Screening crystals that contain gallium for a target band gap

Which crystal should we pick? The candidates are 10 crystals that contain gallium. The goal is a band gap of 3.453 eV, within 0.060 eV. We compute the band gap of each candidate separately, with PBEsol in VASP 6.6.1.

The table below lists the mean nearest-neighbour distance for each candidate. These values come from earlier calculations.

```
candidate,mean nearest-neighbour distance (Å)
TaGaO4 (P2/c),1.933
MgGaN (P4/nmm),1.952
Al4Ga2SbAs5 (P3m1),2.478
GaAgSnS4 (I-4),2.337
Ga3P2N (Cmc2_1),2.095
Zn2GaNiSb2 (P-4m2),2.584
AlGa5As6 (Pmm2),2.452
Al2GaIn3Sb6 (P-4m2),2.712
Al2Ga5InAs8 (Pm),2.461
Ga3In2TlSb6 (Pmm2),2.711
```

Among crystals that contain gallium, a larger mean nearest-neighbour distance mostly goes with a smaller band gap. This guides our choice.

First up: AlGa5As6. We get a band gap of 0.632 eV. With the result below the target, the search moved to TaGaO4, whose mean nearest-neighbour distance is smaller at 1.933 Å, and obtained 3.462 eV. That is our crystal. In total we made two runs.